# Which pressure gives the lattice parameter a we want for TiWC (P3m1)

For TiWC (P3m1) we search for the pressure that gives a lattice parameter a of 2.9577 Å within 0.0030 Å. Each run is a PBEsol calculation in VASP. Runs are possible only at 0, 2.5, 5 and 10 GPa.

We start at 10 GPa and get 2.9483 Å. Our last value was too low, and since pressure usually shortens the lattice parameters, we know where to look next. The run at 2.5 GPa gives 2.9738 Å.

The linear estimate from the two latest results is about 7.2 GPa. At 5 GPa, the nearest available setting, the result is 2.9649 Å. We stop here with no setting that works. The results for 5 GPa and 10 GPa lie on either side of 2.9577 Å, and these two settings are next to each other, so there is nothing in between to try. Neither is within the tolerance. The closest is 5 GPa, giving 2.9649 Å, and a straight line between the two results crosses the target at about 7.2 GPa.

All runs from the steps above are gathered here in order of execution.

| pressure (GPa) | a (Å) |
|---|---|
| 10 | 2.9483 |
| 2.5 | 2.9738 |
| 5 | 2.9649 |